Calculations in UPET 0.3.1 with PET-OMat-S are used here. They should find the biaxial strain in the (010) plane at which Ni2PtRuGe4 (Pm) reaches a mean nearest-neighbour distance of 2.4245 Å, within 0.0005 Å. Only a limited set of settings is available. It consists of -0.75, 0, +0.75 and +1.5 %.

The search begins at +0.75 %, with a result of 2.4211 Å. Our value is too low. Because stretching a crystal usually moves its atoms apart, the search moves toward +1.5 %. That run gives 2.4246 Å. The result matches 2.4245 Å within the tolerance. We stop here. Exactly 2.4245 Å lies at about +1.479 %, interpolated between runs.